The thickness of a film with (110) faces at which ZrN (rock salt) has a surface energy of 2.61 J/m² (tolerance 0.01 J/m²) is determined from a series of PBE calculations with Quantum ESPRESSO. Calculations are available only at 4.9, 6.5, 8.1 and 9.8 Å.

An initial calculation at 9.8 Å gives 2.51 J/m². Run 1 was placed at a boundary setting and returned a value below the target. All remaining candidates lie on one side of it. The next run, at 6.5 Å, returned 2.63 J/m².

Since the results at 6.5 Å and 9.8 Å bracket the target, 8.1 Å is tried next and gives 2.61 J/m². This meets the target within the tolerance. No further runs were made.